For ZrN (rock salt), the share of Zr replaced by Sc was sought at which the mean nearest-neighbour distance equalled 2.274 Å to within 0.002 Å. The runs used PET-OMAD-S in UPET. Only the settings 0, 25, 50, 75 and 100 % were available for the runs.

A first calculation was made at 75 %. The result was 2.242 Å. Being too low, the first result alone did not indicate which way to move. A second run at 25 % gave 2.264 Å. A linear estimate from the last two runs put the target at about 2 %, so the next run was made at the nearest available setting, 0 %. It gave 2.275 Å. This was within the tolerance of the target, and the search ended after three runs.